Using PBE+D3 in SIESTA 5.4.2, candidates from 9 crystals of three elements are calculated one after another until one has an effective hole mass of 0.338 mₑ, within 0.060 mₑ. The structures used here were relaxed with PBEsol in advance.

The minimum direct gap of each candidate, known from earlier calculations:

| candidate | minimum direct gap (eV) |
|---|---|
| LiCuS (P4_2/mmc) | 0.7 |
| CsSrCl3 (Cmcm) | 5.6 |
| Ba2CaAs2 (Cmc2_1) | 1.0 |
| Al2In3As5 (Imm2) | 0.6 |
| GaAlAs2 (P3m1) | 0.9 |
| Zn5SeS4 (R3m) | 2.0 |
| GaAlSb2 (P3m1) | 0.4 |
| ZnSnO3 (R32) | 1.4 |
| AlInO3 (R3c) | 2.5 |

Earlier results show a pattern for crystals of three elements. Those with a larger minimum direct gap mostly also have a larger effective hole mass, which guides the next pick.

The first candidate is AlInO3. Its effective hole mass comes out at 3.007 mₑ. Too high, so next is GaAlSb2, with its smaller minimum direct gap (0.4 eV). It comes out at 0.105 mₑ. The last two results, on a straight line, call for a minimum direct gap near 0.6 eV. Al2In3As5 comes closest with 0.6 eV and gives 0.337 mₑ. This is the crystal the search was for, and no further candidate is checked.